Finding the share of Se replaced by S at which AlAgSe2 (I-42d) reaches a target mean nearest-neighbour distance

Which share of Se replaced by S gives AlAgSe2 (I-42d) a mean nearest-neighbour distance of 2.359 Å, within 0.007 Å? Runs with MACE-MPA-0 in MACE are carried out until this is settled. Calculations can be carried out only at the following settings: 0, 25, 50, 75 and 100 %.

The run at 0 % serves as a starting point and gives 2.492 Å. An initial value above the target, obtained at the limit of the range, left settings on only one side to try. Next was 50 %: 2.400 Å. The last two runs suggest, by a linear estimate, a setting of about 72 %. The closest one available is 75 %, and it yields 2.377 Å. A straight line through the last two runs reaches the target at about 95 %. The nearest available setting is 100 %, which gives 2.355 Å. With 2.355 Å at 100 %, the target is met.

The table below lists all runs described above, in the order in which they were carried out.

```
share replaced (%)  mean nearest-neighbour distance (Å)
0                                                 2.492
50                                                2.400
75                                                2.377
100                                               2.355
```